The question is at which biaxial strain in the (001) plane the volume per atom of HfTi3Si4 (Pmmm) reaches 15.879 Å³, within 0.040 Å³. We answer it with r2SCAN calculations in VASP. Runs exist for 0, +1.5, +3 and +4.5 %. Those are the only settings we can pick from.

We start at +1.5 % and get 15.426 Å³. The current value is too low. It is known that stretching a crystal usually gives it more volume. Following that, the next setting is +3 %, with a result of 15.665 Å³. If we draw a straight line through the last two runs, it reaches the target at about +4.3 %. The nearest setting we can use is +4.5 %, and that gives 15.905 Å³. So the result falls within the tolerance, and the search is finished after three runs.